We have 12 crystals of space group P4mm that contain oxygen and want one with a mean nearest-neighbour distance of 2.1458 Å, within 0.0100 Å. The mean nearest-neighbour distance is calculated for one candidate at a time, with vdW-DF-C09 using SIESTA. The mean atomic mass is already known for every candidate and is listed in the table below.

```
candidate  mean atomic mass (u)
MgTiO3                     24.0
Cu2GeSnO4                  47.8
CdSnO2                     65.8
Ba2ZrTiO6                  51.0
PbTiO3                     60.6
CdPbO2                     87.9
MgSn5O6                    59.5
W3MoO12                    52.5
ZrSnPb2O6                  72.0
ZnSn5O6                    62.9
ZrHfPb2O6                  78.0
MgSnO2                     43.8
```

Since earlier results for crystals of space group P4mm that contain oxygen show that a higher mean atomic mass mostly goes with a larger mean nearest-neighbour distance, we can use the mean atomic mass to guide the choice.

The search starts with MgTiO3, which gives 1.8913 Å. That is too low, so the next candidate should have a higher mean atomic mass: W3MoO12, at 52.5 u. It gives 1.8272 Å. W3MoO12 does not behave as the rule of thumb predicts, since its result moved away from the target. So other factors besides the mean atomic mass play a part, and the search continues. As the value falls short of the target, a crystal with a higher mean atomic mass is chosen next. This is CdPbO2, at 87.9 u, and the result is 2.2964 Å. Joining the last two results with a straight line points to a mean atomic mass near 76.5 u. The closest remaining candidate is ZrHfPb2O6, at 78.0 u, which yields 2.1531 Å. That is close enough to 2.1458 Å, and the search ends with this crystal.